# Looking through crystals that contain caesium for a given minimum direct gap

Among 12 crystals that contain caesium, one is sought whose minimum direct gap is 5.726 eV within 0.200 eV. Calculations with HSE06@PBE in GPAW 26.7.0 are run on one candidate after another. Relaxation of the structures was done separately, with PBEsol. The candidates and their known mean atomic mass are as follows.

| candidate | structure | mean atomic mass (u) |
|---|---|---|
| CsCl | zinc blende | 84.2 |
| Cs2AlAgF6 | Fm-3m | 51.5 |
| Cs3As2Cl9 | P-3m1 | 62.0 |
| CsKHfF6 | P3m1 | 51.6 |
| Cs2IBrO6 | Cm | 56.9 |
| CsHgAs3O6 | R3 | 59.5 |
| Cs2PtCl6 | Fm-3m | 74.8 |
| CsZnBr3 | P6_3/mmc | 87.6 |
| CsInSe3 | P2_1/c | 96.9 |
| Cs2Tl2Br3Cl3 | Fmm2 | 102.1 |
| CsNaTa2O6 | Amm2 | 61.4 |
| Cs2Sn2BrCl5 | Cmmm | 76.0 |

We can use a trend seen before in crystals that contain caesium: a higher mean atomic mass mostly comes with a smaller minimum direct gap. It points to the next candidate. The search opens with Cs2Tl2Br3Cl3, whose minimum direct gap is 1.682 eV. Since the result is too low, we turn to Cs2PtCl6, which has a lower mean atomic mass (74.8 u). It gives 3.410 eV. The result is too low. We move to CsHgAs3O6, whose mean atomic mass is lower at 59.5 u, and get 3.069 eV. This time the mean atomic mass misled, and the result for CsHgAs3O6 moved away from the target. The search goes on. Since the result is too low, we turn to Cs2AlAgF6, which has a lower mean atomic mass (51.5 u). It gives 5.626 eV. That matches 5.726 eV within the tolerance, so this is our crystal.